### Which of the crystals of space group P-4m2 reaches the wanted minimum direct gap

We searched 13 crystals of space group P-4m2 for one with a minimum direct gap of 2.473 eV, to within 0.060 eV. Candidates were calculated one after the other with PBEsol in VASP. From earlier calculations, the formation energy of each candidate is known. We list these values here.

| candidate | formation energy (eV/atom) |
|---|---|
| YTaO4 | -3.1727 |
| TiSi3C4 | -0.1441 |
| ScTaO4 | -3.1668 |
| NaIn3P2Te2 | -0.3308 |
| Al4As3P | -0.4650 |
| LaTaO4 | -3.0220 |
| CsRbMgSe2 | -0.8215 |
| Hf4Ti2SiGeO16 | -3.1591 |
| Al3AsP2 | -0.5221 |
| AlAgS2 | -0.7281 |
| GeSnC14 | 1.0330 |
| SiGeSn2O8 | -1.7243 |
| KLiH2Se2 | -0.5241 |

The choice is guided by earlier results for crystals of space group P-4m2: those with a higher formation energy mostly have a smaller minimum direct gap.

A first calculation for GeSnC14 gives 1.685 eV.

The result falls short of the target, which points to a crystal with a lower formation energy. For TiSi3C4, with -0.1441 eV/atom, the value is 1.272 eV.

With TiSi3C4, the result went the wrong way, which means the formation energy is not all that counts. We nevertheless continue the search. Since the result is too low, we moved to a lower formation energy and calculated SiGeSn2O8 (-1.7243 eV/atom), obtaining 2.474 eV.

With this result, the crystal is identified after three runs.